### Biaxial strain in the (001) plane and the minimum direct gap of Mg2Zn3CdO6 (Pmmm)

The biaxial strain in the (001) plane required for Mg2Zn3CdO6 (Pmmm) to have a minimum direct gap of 1.843 eV, within a tolerance of 0.009 eV, is found through a series of r2SCAN calculations in VASP. Runs can be carried out at -1.6, -0.8, 0, +0.8 and +1.6 %, and at no other setting.

The search begins at 0 %, where the result is 1.941 eV. This value is too high, and a single run does not show which direction to take, so a second run is made at -0.8 %. It gives 1.988 eV. A linear estimate from the last two results places the target near +1.67 %. The closest setting available, +1.6 %, yields 1.844 eV. The result therefore matches the target of 1.843 eV within the tolerance, and no further runs are needed.